Progress on matching a set maximum gap near the Fermi level among nitrogen-doped crystals

Using r2SCAN in the unnamed code, we searched among 15 nitrogen-doped crystals for one whose maximum gap near the Fermi level is 1.1 eV, allowing a deviation of 0.1 eV, and calculated the candidates one by one. The table below lists the change in volume per atom of the candidates, taken from calculations carried out earlier.

| candidate | crystal structure | defect | change in volume (%) |
|---|---|---|---|
| Na2TaNbO6 | R3 | N-doped, cell of 30 atoms | 0.783 |
| TiSiC2 | R3m | N-doped, cell of 48 atoms | -0.352 |
| Ca3SiO5 | R3m | N-doped, cell of 27 atoms | 0.840 |
| NiMoO4 | P2/c | N-doped, cell of 24 atoms | -0.666 |
| Ca4P2O | I4/mmm | N-doped, cell of 35 atoms | 0.677 |
| Na2MgC2O6 | R-3 | N-doped, cell of 44 atoms | 0.752 |
| Li2MnO3 | C2/m | N-doped, cell of 36 atoms | 0.516 |
| CdHClO | P6_3mc | N-doped, cell of 32 atoms | 0.462 |
| ZrO2 | I4_1/amd | N-doped, cell of 30 atoms | 0.633 |
| ZnGa2S4 | I-4 | N-doped, cell of 35 atoms | -1.748 |
| Ba2LaRuO6 | P-1 | N-doped, cell of 40 atoms | 0.387 |
| Ga2O3 | C2/m | N-doped, cell of 30 atoms | 0.820 |
| Na2SO4 | Fddd | N-doped, cell of 28 atoms | 1.185 |
| Ag2O | Pn-3m | N-doped, cell of 24 atoms | -0.970 |
| YPO4 | I4_1/amd | N-doped, cell of 36 atoms | 0.673 |

For nitrogen-doped crystals, previous results indicate that the maximum gap near the Fermi level tends to be larger where the change in volume per atom is larger, and the choice of the next candidate followed this trend.

For N-doped Na2MgC2O6, the first candidate, the maximum gap near the Fermi level turned out to be 2.7 eV.

The result was too high. We therefore chose a candidate with a smaller change in volume per atom, N-doped TiSiC2 with -0.352 %, and obtained 0.5 eV.

Since the value lay below the target, the next candidate was N-doped Ba2LaRuO6, which has a larger change in volume per atom of 0.387 %, and its calculation returned 0.5 eV.

This is too low, so we turned next to a crystal with a larger change in volume per atom, namely N-doped Ca4P2O, whose change in volume per atom is 0.677 %. It gave 1.6 eV.

A straight line through the last two results puts the target at a change in volume per atom of about 0.545 %. Of the remaining candidates, N-doped Li2MnO3 comes nearest with 0.516 %, and it gave 1.1 eV.

This is the crystal that was sought, so the search ended here after five runs.